This search looks for the share of Cl replaced by I at which the Young's modulus of NaCl (rock salt) equals 25.0 GPa within 0.7 GPa. Each run is a PBEsol calculation in Quantum ESPRESSO. The workflow only runs at a fixed set of settings, so I can choose among 0, 25, 50, 75 and 100 % and no other values.

Starting at 25 %, I get 31.4 GPa.

This is too high. To learn which way to move, I run a second point at 50 %, which gives 27.3 GPa.

A straight line through the last two runs reaches the target at about 64 %. The nearest available setting is 75 %, which gives 24.9 GPa.

This result is close enough to the target of 25.0 GPa, and I end the search after three runs.

The following table gives the complete sequence of runs, in the order I ran them.

```json
[
  {"share replaced (%)": 25, "Young's modulus (GPa)": 31.4},
  {"share replaced (%)": 50, "Young's modulus (GPa)": 27.3},
  {"share replaced (%)": 75, "Young's modulus (GPa)": 24.9}
]
```